At what biaxial strain in the (001) plane does the volume per atom of Al3Ga2As5 (I-4m2) reach 22.746 Å³, to within 0.030 Å³? Calculations with GFN1-xTB in tblite 0.8.0 answer the question. Any answer has to come from a short list, since runs are available at -1.6, -0.8, 0, +0.8 and +1.6 % and nowhere in between.

The first run, at 0 %, gives 22.589 Å³. At this point the value is too low. It is well established that stretching a crystal usually gives it more volume, so +1.6 % is the sensible next step. It gives 22.866 Å³. If the last two results are joined by a straight line, the target lies at about +0.91 %. The nearest setting available, +0.8 %, gives 22.734 Å³. The result is within the tolerance, so the search finishes after three runs.

For reference, all the runs are gathered in the table that follows, in the order they were made.

```
strain (%)	volume per atom (Å³)
0	22.589
1.6	22.866
0.8	22.734
```